We want to find, among 13 crystals of space group C2/m, one with a formation energy of −0.8528 eV/atom give or take 0.0900 eV/atom. Each candidate is calculated in turn using VASP 6.6.1 with PBEsol. Each candidate's volume per atom is known from previous calculations and is listed below.

| candidate | volume per atom (Å³) |
|---|---|
| TaNbRe2 | 15.866 |
| Na3LuY2S6 | 21.777 |
| Pb2TeO5 | 17.231 |
| Zr8SiCN6 | 12.791 |
| GaIn2Sb2As | 24.411 |
| Ag5BrCl4 | 20.708 |
| LuYNi4Si4 | 14.335 |
| VZn2AsO7 | 11.964 |
| HfCoNiSi2 | 13.092 |
| Al2Ga2SnO8 | 11.019 |
| Zr3CN2 | 12.131 |
| HfO2 | 14.257 |
| NbVO5 | 12.839 |

Previous results for crystals of space group C2/m show formation energy mostly increasing with volume per atom, so the candidates are chosen with that in mind. Our first calculation is for TaNbRe2, with a result of −0.1745 eV/atom. The result is above the target. Next is HfCoNiSi2, whose volume per atom is smaller at 13.092 Å³, and it comes out at −0.8181 eV/atom. This crystal meets the target within the tolerance. The search took two runs in total.